### A search of crystals of space group Immm for a chosen Debye temperature

The aim is to identify, among 10 crystals of space group Immm, a crystal with a Debye temperature of 360.50 K within 30.00 K, calculating the Debye temperature of one candidate after another with PBEsol in the unnamed plane-wave code.

The table below lists the volume per atom for each candidate, taken from earlier calculations.

\begin{tabular}{lr}
\hline
candidate & volume per atom (Å³) \\
\hline
Li9Bi2Sb & 17.945 \\
Sc4InN5 & 11.433 \\
WSi3O8 & 8.742 \\
Sr2CuO3 & 14.181 \\
Lu2Se3 & 26.358 \\
Sc2InN3 & 11.626 \\
Sc4AlN5 & 10.634 \\
Sc4GaN5 & 10.839 \\
Sc2AlN3 & 10.286 \\
SrCa2O3 & 15.506 \\
\hline
\end{tabular}

The choice is guided by earlier results for crystals of space group Immm, in which the Debye temperature mostly falls as the volume per atom rises. Starting with Sc2InN3, the calculation gives 679.32 K. That is too high, so a crystal with a larger volume per atom is chosen next: Li9Bi2Sb, whose volume per atom is 17.945 Å³. It gives 288.19 K. By a linear estimate from the last two results, the target corresponds to a volume per atom near 16.777 Å³. The closest remaining candidate is SrCa2O3 (15.506 Å³), which yields 355.35 K. This result lies within the tolerance, and the crystal is the one sought.